# The Fermi velocity of HfN (rock salt) as a function of pressure

To determine the pressure that gives HfN (rock salt) a Fermi velocity of 10.99 ×10⁵ m/s (within 0.01 ×10⁵ m/s), I performed calculations with PBE in SIESTA. The available data are limited to the settings 0, 2, 4, 6 and 8 GPa.

The first run, at 0 GPa, gives 10.91 ×10⁵ m/s. I began at one end of the range of settings, and the result there was too low. All remaining candidates lie on the opposite side, so the second run uses 4 GPa. It gives 11.06 ×10⁵ m/s.

Drawing a straight line through the two most recent points, I expect the target at about 2.1 GPa. The nearest setting I can use is 2 GPa, giving 10.99 ×10⁵ m/s. That is close enough to 10.99 ×10⁵ m/s, and the search is complete.